This section searches for the biaxial strain in its plane at which WTeSe (single layer) has a mean nearest-neighbour distance of 2.5916 Å, within 0.0010 Å. The runs use PBEsol in VASP. At present, the runs are limited to -2.4, -1.2, 0, +1.2 and +2.4 %.

Starting at 0 % gives a value of 2.5859 Å. So far the result is too low, and stretching a crystal usually moves its atoms apart. This points to +2.4 % as the next setting. It gives 2.5982 Å. Following a straight line through the last two points, the target should be reached near +1.1 %. At +1.2 %, the closest available setting, the result is 2.5918 Å. The run at +1.2 % meets the target with 2.5918 Å. In total, three runs were needed.